We search 10 crystals that contain titanium for one with a formation energy of -0.903 eV/atom to within 0.100 eV/atom, computing each candidate in turn with rSCAN in GPAW 26.7.0.

The candidates and their mean nearest-neighbour distance, as obtained in earlier calculations, are:

```json
[
  {"candidate": "TiSeO (half-Heusler)", "mean nearest-neighbour distance (Å)": 2.4640},
  {"candidate": "TiO2 (P6_222)", "mean nearest-neighbour distance (Å)": 1.8081},
  {"candidate": "TiO2 (P3_121)", "mean nearest-neighbour distance (Å)": 1.8078},
  {"candidate": "TiPdGe (half-Heusler)", "mean nearest-neighbour distance (Å)": 2.5598},
  {"candidate": "PbTiO3 (cubic perovskite)", "mean nearest-neighbour distance (Å)": 2.1300},
  {"candidate": "TiC (zinc blende)", "mean nearest-neighbour distance (Å)": 2.0400},
  {"candidate": "SrTiAl2O6 (R32)", "mean nearest-neighbour distance (Å)": 1.9055},
  {"candidate": "TiSb (NiAs type)", "mean nearest-neighbour distance (Å)": 2.8004},
  {"candidate": "TiNiGe (half-Heusler)", "mean nearest-neighbour distance (Å)": 2.4300},
  {"candidate": "TiPtGe (half-Heusler)", "mean nearest-neighbour distance (Å)": 2.5738}
]
```

Guided by earlier results for crystals that contain titanium, in which the formation energy is mostly higher where the mean nearest-neighbour distance is larger, the search proceeds accordingly. We start with TiO2 (P3_121), which gives -3.176 eV/atom. The value is too low. Next comes TiSeO, with a larger mean nearest-neighbour distance of 2.4640 Å, giving -1.224 eV/atom. A linear estimate from the last two results places the target near a mean nearest-neighbour distance of 2.5719 Å. The closest remaining candidate, TiPtGe at 2.5738 Å, yields -0.943 eV/atom. The search concludes with this crystal, which matches the target.